To find a crystal with a density of 14.9 g/cm³ within 0.2 g/cm³ among 10 crystals that contain copper, candidates are calculated one after another with r2SCAN in the unnamed code. The mean atomic mass of each candidate is already known and listed below.

| candidate | mean atomic mass (u) |
|---|---|
| Cu2O (Pn-3m) | 47.70 |
| ZnCu2 (CdI2 type) | 64.16 |
| ZnCu (Fd-3m) | 64.46 |
| AlCu3 (Pmmn) | 54.41 |
| Cu3N (Pm-3m) | 51.16 |
| CuAu (P4/mmm) | 130.26 |
| Al2Cu (I4/mcm) | 39.17 |
| CuO (Cccm) | 39.77 |
| AlCu (rock salt) | 45.26 |
| CuF (P6_3/mmc) | 41.27 |

Among crystals that contain copper, a higher mean atomic mass mostly goes with a higher density, according to earlier results. The search uses this trend to pick the next candidate.

The first candidate is Al2Cu, with a density of 4.5 g/cm³. This is too low, so a crystal with a higher mean atomic mass is next: CuAu, with 130.26 u. It gives 14.9 g/cm³. This crystal meets the target of 14.9 g/cm³, so the search ends after two runs.